For HfTiNb2N4 (P2/m), the task is to find the biaxial strain in the (001) plane at which the volume per atom equals 10.640 Å³ to within 0.010 Å³. The runs below are PET-MAD-S 1.6 calculations done in UPET 0.3.1. You may choose only among -0.75, 0, +0.75 and +1.5 %, since no other settings can be run.

At +0.75 %, the first run gives a value of 10.770 Å³. At this point the value is too high. It is known that stretching a crystal usually gives it more volume, so the search moves to 0 %. The result there is 10.699 Å³.

The last two runs define a straight line, which crosses the target at about -0.62 %. At -0.75 %, the nearest available setting, the result is 10.634 Å³. This is within the tolerance, so the search ends after three runs.

The following table shows each of the runs described above, in chronological order.

```
strain (%)  volume per atom (Å³)
0.75                      10.770
0                         10.699
-0.75                     10.634
```